This part concerns ZnHg3TeSe2S (Pm). Using AM05 calculations in SIESTA, I search for the biaxial strain in the (001) plane at which its strain normal to the plane is 1.72 %, give or take 0.20 %. For this question I am limited to the settings -2, -1, +1 and +2 %, and I cannot place runs between them.

At +1 % I get −0.91 %. The value so far was too low. Since a crystal that is stretched in a plane usually gets thinner across it, I moved to −1 %, on the side this points to, and obtained 0.87 %. A straight line through the last two runs reaches the target at about −2.0 %. The nearest available setting is −2 %, which gives 1.80 %. The run at −2 % gives 1.80 %, which meets the target. I needed three runs.

Below is the full list of my runs up to this point, given in the order I ran them.

```
strain (%)  normal strain (%)
1                       −0.91
−1                       0.87
−2                       1.80
```